I want to find the shear strain between [1-100] and [11-20] at which AlGa3Sb4 (P3m1) has a mean nearest-neighbour distance of 2.658 Å, within 0.001 Å. For this I use r2SCAN in VASP. Keep in mind that the only settings I am able to compute are 0, +0.75, +1.5 and +2.25 %.

My first calculation is at +1.5 %. It gives 2.653 Å.

The value is too low. With only one run I cannot yet tell in which direction to move, so I make a second run at +2.25 %, which gives 2.650 Å.

The linear estimate from the last two runs is about +0.25 %. The nearest setting I can use is 0 %, and there I obtain 2.659 Å.

The result lies within the tolerance of the target, so I am done after three runs.